**A target density among crystals that contain oxygen**

Calculations with r2SCAN, run in ABINIT, are used here to find which of 11 crystals that contain oxygen has a density of 8.90 g/cm³, within a tolerance of 0.20 g/cm³, testing one candidate at a time.

The mean atomic mass of every candidate is already known and is listed in the table below.

```json
[
  {"candidate": "PbO", "structure": "P4/nmm", "mean atomic mass (u)": 111.6},
  {"candidate": "CdO2", "structure": "CdI2 type", "mean atomic mass (u)": 48.1},
  {"candidate": "LiO", "structure": "P4/mmm", "mean atomic mass (u)": 11.5},
  {"candidate": "Ti2O", "structure": "CdI2 type", "mean atomic mass (u)": 37.2},
  {"candidate": "CaH2O2", "structure": "P-3m1", "mean atomic mass (u)": 14.8},
  {"candidate": "Al2O3", "structure": "P-3m1", "mean atomic mass (u)": 20.4},
  {"candidate": "BiO", "structure": "R3m", "mean atomic mass (u)": 112.5},
  {"candidate": "BaTiO3", "structure": "R3m", "mean atomic mass (u)": 46.6},
  {"candidate": "ZnCdO2", "structure": "P3m1", "mean atomic mass (u)": 52.4},
  {"candidate": "TiO2", "structure": "P4_2/mnm", "mean atomic mass (u)": 26.6},
  {"candidate": "SnO2", "structure": "R-3m", "mean atomic mass (u)": 50.2}
]
```

Among crystals that contain oxygen, a higher mean atomic mass has mostly gone together with a higher density in earlier results, and the search makes use of this.

The calculation for CdO2, the first candidate, gives 6.73 g/cm³. The last result lies below the target, which calls for a higher mean atomic mass. The candidate ZnCdO2, at 52.4 u, yields 6.24 g/cm³. The result for ZnCdO2 moved away from the target, against the rule of thumb, so the mean atomic mass is not all that counts. The search goes on. Since the value falls short, the search moves to PbO, whose mean atomic mass of 111.6 u is higher. It gives 8.69 g/cm³. The result is below the target. Turning to a crystal with a higher mean atomic mass, we pick BiO (112.5 u) and get 8.79 g/cm³. This is close enough to the target of 8.90 g/cm³, so this crystal is the one the search was looking for, found after four runs.